## Finding the share of F replaced by H that gives CsF (rock salt) a chosen volume per atom

Our task is to find the share of F replaced by H at which CsF (rock salt) has a volume per atom of 27.08 Å³, within 0.20 Å³. Calculations with PBEsol, run in VASP 6.6.1, will answer it. The choice is restricted to 0, 25, 50, 75 and 100 %, since these are the only settings at which a run can be made.

The first run, at 50 %, gives 27.86 Å³.

We are above the target, and one run cannot show the way. A second run, at 100 %, gives 30.65 Å³.

A linear estimate from the last two runs puts the target near 36 %. The nearest setting we can use is 25 %, and it gives 27.03 Å³.

This result lies within the tolerance, which completes the search.